This record asks which of 17 crystals that contain zinc has a longitudinal speed of sound of 3.41 km/s, to within 0.10 km/s. The longitudinal speed of sound is calculated for one candidate at a time with MACE-MPA-0 in MACE 0.3.16.

The candidates and their previously known mean atomic mass are listed here.

| candidate | structure | mean atomic mass (u) |
|---|---|---|
| Zn2CdTe2S | Cm | 88.4 |
| MgZn3Te2Se2 | Pm | 79.2 |
| Mg2Zn2TeS3 | Amm2 | 50.4 |
| Zn4CdTeS4 | R3m | 63.0 |
| Zn2Al3GaO8 | R-3m | 29.2 |
| Mg2ZnHgO4 | P4mm | 47.3 |
| MgZn2HgO4 | P3m1 | 52.5 |
| Zn5Te2SeS2 | R3m | 72.5 |
| Mg2ZnCdO4 | P4/mmm | 36.3 |
| YZnAlPd | F-43m | 71.9 |
| Zn2GaAgS4 | Aem2 | 54.6 |
| ZnAlCo | half-Heusler | 50.4 |
| Mg2Zn2SiSnO8 | Imm2 | 32.4 |
| MgZn6CdO8 | Cm | 41.1 |
| ZnHg2S3 | P3m1 | 93.8 |
| Zn4Se3S | Pm-3m | 66.3 |
| Ca3ZnO4 | P-43m | 31.2 |

Earlier work on crystals that contain zinc suggests that their mean atomic masses and longitudinal speeds of sound mostly move in opposite directions, a higher mean atomic mass going with a lower longitudinal speed of sound. That guided the selection here. First candidate: YZnAlPd, 3.97 km/s. Too high. Moving to a higher mean atomic mass, the search takes Zn2CdTe2S, at 88.4 u, which returns 3.69 km/s. With the result too high, the next choice is ZnHg2S3, which has a higher mean atomic mass (93.8 u). The calculation gives 3.47 km/s. This crystal is therefore the one sought, and the search ends here.